One candidate at a time, optB88-vdW calculations in CP2K 2026.2 give the Fermi velocity of 10 crystals of space group R3m, with the aim of reaching 4.998 ×10⁵ m/s within 0.100 ×10⁵ m/s. All structures used here had first been relaxed with PBEsol. The following table lists the candidates and their mean atomic masses, which are already known.

\begin{tabular}{lr}
\hline
candidate & mean atomic mass (u) \\
\hline
TaSiC2 & 58.26 \\
Hg2PF & 112.79 \\
Hg2PCl & 116.90 \\
MoSiC2 & 37.01 \\
HfVSiN & 67.88 \\
Hg2PH & 108.29 \\
YZrHCl & 54.15 \\
HfMoSiN & 79.13 \\
WMoC & 97.27 \\
TaNbCN & 74.97 \\
\hline
\end{tabular}

The search is guided by earlier results for crystals of space group R3m, in which those with a higher mean atomic mass mostly also have a higher Fermi velocity. The first candidate is Hg2PF, and its Fermi velocity comes out as 5.319 ×10⁵ m/s. With the value too high, a candidate with a lower mean atomic mass follows. Hg2PH, whose mean atomic mass is 108.29 u, gives 5.047 ×10⁵ m/s. This crystal is the one that was looked for, and the search ends after two runs.